Dependence of the maximum zone-centre phonon frequency without LO shift of Si2GeSn (P3m1) on the biaxial strain in the (0001) plane

The question here is which biaxial strain in the (0001) plane gives Si2GeSn (P3m1) a maximum zone-centre phonon frequency without LO shift of 361.2 cm⁻¹, within 1.0 cm⁻¹. It is answered by a series of GFN1-xTB calculations in tblite 0.8.0. Calculations are available only at the settings -3, -1.5, 0, +1.5 and +3 %.

A first calculation at 0 % gives a value of 375.3 cm⁻¹. A second point is needed, as the value is too high but one run cannot show which way to go. At +3 %, the result is 361.9 cm⁻¹. This is close enough to the target of 361.2 cm⁻¹, and the search stops.